# Searching crystals that contain gallium for a given transverse speed of sound

The task is to find a crystal with a transverse speed of sound of 0.7 km/s, within 0.1 km/s, among 13 crystals that contain gallium. Each candidate is calculated separately with MACE-MPA-0 in MACE 0.3.16.

For each candidate, the mean atomic mass is known in advance, as listed below.

```
candidate    structure  mean atomic mass (u)
Al4GaAs5            Cm                 55.23
Ga2In2SbP3        Cmm2                 72.97
Ga2Pd3Pt3         Fmmm                130.49
Ga8Sb3As3P2       P3m1                 75.61
GaAuBi2         P4/mmm                171.16
GaInO3             R-3                 46.51
Al2GaIn3As6      P-4m2                 76.47
Sc2AlGa3N6        P31m                 34.18
Ga3CuP2S2        P-4m2                 49.85
Ga6CoIr         Pmn2_1                 83.69
Ga7AsP6           Imm2                 53.49
Al3GaO6             R3                 24.67
Ga2PN             P3m1                 46.11
```

Among crystals that contain gallium, a higher mean atomic mass has in earlier results mostly gone together with a lower transverse speed of sound. The search draws on this tendency.

For Ga8Sb3As3P2, the first candidate, the calculation yields 2.4 km/s. This is too high, so a crystal with a higher mean atomic mass comes next. It is Ga2Pd3Pt3, with a mean atomic mass of 130.49 u, and it gives 2.0 km/s. Since the value is too high, the next candidate should have a higher mean atomic mass. For GaAuBi2 (171.16 u), the result is 0.7 km/s. The result falls within the tolerance around the target. This crystal is therefore the one looked for, found after three runs.